The aim was to identify, among 11 crystals that contain magnesium, a crystal whose elastic constant C13 equals 38.9 GPa to within 3.0 GPa. Calculations at the MACE-MPA-0+D3(BJ) level were run with MACE for one candidate at a time. The table below gives the formation energy of each candidate, as obtained in earlier calculations.

| candidate | structure | formation energy (eV/atom) |
|---|---|---|
| MgGeN2 | R3m | -0.545 |
| MgZn3CdO5 | R3m | -1.712 |
| Mg2AsCl | P3m1 | -1.093 |
| MgZn5O6 | P31m | -1.789 |
| MgZnCd2Se4 | P3m1 | -0.756 |
| Mg2Hg4Te3Se3 | P3m1 | -0.416 |
| Mg3Zn2O5 | R-3m | -2.374 |
| CaMgPCl | R3m | -1.500 |
| MgZn3CdTe5 | R3m | -0.446 |
| Mg3ZnSe4 | P3m1 | -1.102 |
| Li2MgTa2O7 | I4/mmm | -2.728 |

For crystals that contain magnesium, it was found earlier that the elastic constant C13 is mostly lower where the formation energy is higher. This trend is used in selecting candidates.

The search was started with CaMgPCl. Its elastic constant C13 was found to be 23.2 GPa.

Since the last result was too low, a candidate with a lower formation energy was taken. For MgZn5O6 (-1.789 eV/atom), 102.8 GPa was obtained.

A linear estimate from the last two results indicated a formation energy of about -1.557 eV/atom. The nearest remaining candidate, MgZn3CdO5 (-1.712 eV/atom), yielded 82.3 GPa.

The search was ended without a match. From the results obtained so far and the rule by which the search was guided, the formation energy of the wanted crystal is expected to lie between -1.712 eV/atom and -1.500 eV/atom, but none of the untried candidates falls in that interval. The closest result was obtained for CaMgPCl, with 23.2 GPa.